We look for a crystal with an effective hole mass of 0.248 mₑ, within 0.020 mₑ, among 14 crystals that contain tellurium. Each candidate is calculated separately with r2SCAN, using VASP. The crystal structures used here had been relaxed beforehand with PBE. Previous calculations supply the band gap of all candidates, as shown in the table below.

| candidate | band gap (eV) |
|---|---|
| Mn4TeSe3 (Pmm2) | 0.758 |
| MgZn2CdTe2Se2 (Cmm2) | 1.365 |
| GaInTeS (Pm) | 1.308 |
| Zn4TeSeS2 (P1) | 1.280 |
| MgPbTeSe (R3m) | 0.889 |
| Mg5TeSe4 (I-4m2) | 2.441 |
| Zn4CdTe5 (I-4m2) | 1.443 |
| Mg4TeSe3 (R3m) | 2.117 |
| Sr2TeO (R-3m) | 1.437 |
| Cd10TeSe8S (C222) | 0.956 |
| MgTe (P6_3mc) | 3.020 |
| Ba2TeO (R-3m) | 1.384 |
| Mg3Zn5Te8 (Pm) | 1.963 |
| Sn2Pb3Te3Se2 (I4mm) | 0.334 |

In earlier results for crystals that contain tellurium, candidates with a larger band gap have mostly had a larger effective hole mass. This is used here to narrow the choice.

For MgPbTeSe, the first candidate, the result is 0.297 mₑ. The result lies above the target, so the next choice is Mn4TeSe3, with a smaller band gap of 0.758 eV. This gives 0.242 mₑ. Its result matches the target of 0.248 mₑ within the tolerance, so the search stops after two runs with this crystal.